# Selecting from crystals that contain molybdenum by target formation energy

Target: a formation energy of −2.839 eV/atom, within 0.100 eV/atom, among 12 crystals that contain molybdenum. Each candidate is calculated in turn using PBEsol in VASP 6.6.1. The mean nearest-neighbour distance of each candidate, from earlier calculations, is listed below.

| candidate | structure | mean nearest-neighbour distance (Å) |
|---|---|---|
| ZrMoC2 | P4/mmm | 2.230 |
| Ba2MnMoO6 | P4/mmm | 2.126 |
| ZrMoP2 | Imm2 | 2.492 |
| Mo4Se3 | R-3m | 2.510 |
| Li5MoAsPN | Pmmm | 2.169 |
| ZrCoMoSi2 | I-4m2 | 2.459 |
| ReMo3 | Pm-3n | 2.556 |
| Mo4N3 | I4/mmm | 2.110 |
| NbRu2Mo | P4/mmm | 2.735 |
| Hf2NbMoO8 | C222 | 2.010 |
| ZrMoCS | P3m1 | 2.304 |
| VMoC2 | P3m1 | 2.125 |

Among crystals that contain molybdenum, a larger mean nearest-neighbour distance has mostly gone with a higher formation energy in earlier results. The choice follows this.

A first calculation, for ZrMoCS, gives −0.869 eV/atom.

Too high, so the search moves to a smaller mean nearest-neighbour distance and takes Hf2NbMoO8, with 2.010 Å. The result is −2.889 eV/atom.

Close enough to −2.839 eV/atom, so this crystal is the one looked for.